Finding a crystal with a given minimum direct gap among films that contain nitrogen

Calculations with PBEsol, run in VASP 6.6.1, are used here to find which of 13 films that contain nitrogen has a minimum direct gap of 1.16 eV, within a tolerance of 0.05 eV, testing one candidate at a time. The starting point is the mean nearest-neighbour distance of each candidate, which earlier calculations have already supplied:

```
candidate           crystal structure                    film  mean nearest-neighbour distance (Å)
ScGaN2(10-10)                    R-3m                   5.4 Å                                1.926
ZnCdNF(11-20)                    P3m1                   6.8 Å                                2.028
Sc2AlN3(001)                     Immm                   9.2 Å                                2.051
Ga2In2AsP2N(11-20)                  –   8 Å, N at the surface                                2.193
AlIn3N4(11-20)                   P3m1                   8.6 Å                                2.015
InAlN2(11-20)                     R3m                   8.2 Å                                1.915
Sc2Ga3N5(110)                       –  8 Å, Sc at the surface                                2.068
AlGaAsN(11-20)                   P3m1                   7.1 Å                                2.002
Al2AsN(010)                        Cm                   5.4 Å                                1.981
ScAlN2(010)                      Pmmn                   6.5 Å                                2.076
Ga3AlN4(11-20)                   P3m1                   7.9 Å                                1.877
GaN(110)                  zinc blende                   9.6 Å                                1.903
Al3InN4(010)                       Cm                   8.0 Å                                1.880
```

Earlier results for films that contain nitrogen show that those with a larger mean nearest-neighbour distance mostly have a smaller minimum direct gap. This trend guides the choice among the candidates. The calculation for Sc2Ga3N5(110), the first candidate, gives 0.60 eV. Since the value falls short, the search moves to Al2AsN(010), whose mean nearest-neighbour distance of 1.981 Å is smaller. It gives 1.18 eV. This result is within the tolerance, and so this crystal is the answer to the search.